### Searching films that contain tellurium for the desired electron affinity

Among 8 films that contain tellurium, the one with an electron affinity of 4.59 eV, within 0.04 eV, was sought by calculating one candidate after another with PBE in SIESTA 5.4.2.

Earlier calculations give the band gap of every candidate, and these values are collected in the following table.

| candidate | crystal structure | film | band gap (eV) |
|---|---|---|---|
| ZnTe(10-10) | wurtzite | 15.1 Å | 1.54 |
| Pb4TeS3(100) | C2/m | 7.1 Å | 0.46 |
| Bi2Sb2Te3Se3(010) | Cm | 4.2 Å | 1.52 |
| NaBiTe2(11-20) | R-3m | 9.0 Å | 1.13 |
| Ga2Te5(100) | I4/m | 7.9 Å | 1.17 |
| Sc2Te2Se(11-20) | P-6m2 | 4.4 Å | 0.36 |
| Sb2Te2Se(010) | Pm | 10.5 Å | 0.30 |
| HgTe(10-10) | P3_121 | 14.9 Å | 1.03 |

For films that contain tellurium, previous results indicate that the electron affinity is mostly smaller when the band gap is larger, and the search made use of this.

Starting with ZnTe(10-10), the calculation yields 3.74 eV. Being too low, the result leads to Pb4TeS3(100), a candidate with a smaller band gap of 0.46 eV. Its calculation gives 4.61 eV. This crystal meets the target within the tolerance and ends the search.